Finding among crystals that contain zirconium a crystal with a target effective electron mass

Out of 9 crystals that contain zirconium, the aim was to find one with an effective electron mass of 1.28 mₑ, allowing 0.03 mₑ. Candidates were calculated one after another with PW91 in VASP. Before these calculations, the crystal structures had been relaxed with PBEsol.

Each candidate's band gap had been calculated earlier. The values were as follows.

| candidate | structure | band gap (eV) |
|---|---|---|
| Zr2HfSnO8 | I-4 | 3.82 |
| Sr2ZrHfO6 | P4/mbm | 3.94 |
| ZrSiO4 | P2_1 | 2.46 |
| Zr2AuRhSn2 | R3m | 0.93 |
| Y2ZrHfO7 | Cm | 4.52 |
| ZrSi3Ge2N8 | Pm | 2.50 |
| Sr2ZrHfO6 | P4/mcc | 3.94 |
| Zr3HfO8 | R-3m | 3.44 |
| Zr2CoAuSn2 | R3m | 0.85 |

The choice was guided by earlier results for crystals that contain zirconium: among them, a larger band gap mostly came with a smaller effective electron mass. For the first candidate, Zr2HfSnO8, the calculation gave 0.94 mₑ. Since the value was below the target, the search moved to a smaller band gap with ZrSiO4, at 2.46 eV, which gave 1.27 mₑ. This crystal fell within the tolerance, so the search was complete after two runs.